Finding the biaxial strain in the (0001) plane that gives Fe (hcp) a target density

At which biaxial strain in the (0001) plane does the density of Fe (hcp) reach 9.403 g/cm³, within 0.010 g/cm³? Answered by PBEsol calculations in VASP 6.6.1. Only 0, +0.5, +1 and +1.5 % are available as settings.

The first setting, +1.5 %, gives 9.262 g/cm³. Because stretching a crystal usually lowers its density and the current value is too low, +0.5 % is tried next. It gives 9.399 g/cm³. That meets the target of 9.403 g/cm³ within tolerance after two runs. Search complete.